This entry records a search among 9 crystals of space group P3m1 that contain selenium for one with a longitudinal speed of sound of 3.348 km/s, within 0.040 km/s. Candidates are calculated one after another with PET-OMAD-S, using UPET 0.3.1.

The mean atomic mass of each candidate is already known and is listed below.

| candidate | mean atomic mass (u) |
|---|---|
| Zn3BeSeS3 | 47.54 |
| MgCdHgSe3 | 95.70 |
| Zn3Hg3Se5S | 102.07 |
| Zn6Te3Se2S | 80.42 |
| Hg6Te3Se2S | 148.03 |
| HgCdSe2 | 117.74 |
| BeCd2TeSe2 | 86.56 |
| Cd6Te3Se2S | 103.94 |
| Ge2SnSe2S | 75.66 |

Among crystals of space group P3m1 that contain selenium, a higher mean atomic mass has mostly gone with a lower longitudinal speed of sound in earlier results. The search uses this to pick the next candidate.

The search starts with Ge2SnSe2S, which gives 3.786 km/s. As the result is too high, the search moves to a higher mean atomic mass, choosing MgCdHgSe3 (95.70 u). This gives 3.375 km/s. The search ends with MgCdHgSe3, whose value of 3.375 km/s meets the target of 3.348 km/s. In total, two runs were made.